## The band gap of In2O3 (R-3c) as the thickness of a film with (0001) faces is varied

We want to know the thickness of a film with (0001) faces for which the band gap of In2O3 (R-3c) comes to 1.408 eV within 0.020 eV. Calculations with PBEsol, carried out in Quantum ESPRESSO, will tell us. Only 7.3, 9.7, 12.1 and 14.6 Å are available as settings for the runs, and any answer must be chosen from among them.

Our first run is at 14.6 Å, and it comes out at 1.208 eV. Run one took an extreme setting and fell short. Settings on one side are all that is left. Trying 9.7 Å gives 1.415 eV. This lies within the tolerance of the target, so the search ends here.